The question addressed here is what biaxial strain in the (0001) plane gives Li2BrCl (P3m1) a volume per atom of 21.685 Å³, within 0.030 Å³. It is answered by a sequence of revPBE+D3(BJ) calculations in VASP 6.6.1. Calculations are available only at the following settings: -1, 0, +1 and +2 %.

The first run, at +2 %, gives 21.864 Å³. So far the result is too high. It is known that stretching a crystal usually gives it more volume. The search therefore moves to 0 %, which yields 21.487 Å³. The straight line defined by the last two runs meets the target at approximately +1.1 %. The next run is therefore made at +1 %, the nearest available setting, giving 21.688 Å³. With 21.688 Å³ at +1 %, the target is reached. The search required three runs.